The target was a volume per atom of 10.15 Å³ for Ti2NbN3 (I4/mmm), with a tolerance of 0.03 Å³, and the setting to find was the biaxial strain in the (001) plane. All runs used PET-MAD-S 1.6 in UPET. I was limited to runs at -1.2, 0, +1.2 and +2.4 %, so no intermediate settings were tried.

Starting at 0 %, I got 9.98 Å³. Since stretching a crystal usually gives it more volume and the current value was too low, the next run went to +2.4 %. That run gave 10.37 Å³. A straight line through the last two runs reached the target at about +1.0 %. The nearest available setting was +1.2 %, which gave 10.17 Å³. That matched the target of 10.15 Å³ within the tolerance, so I stopped.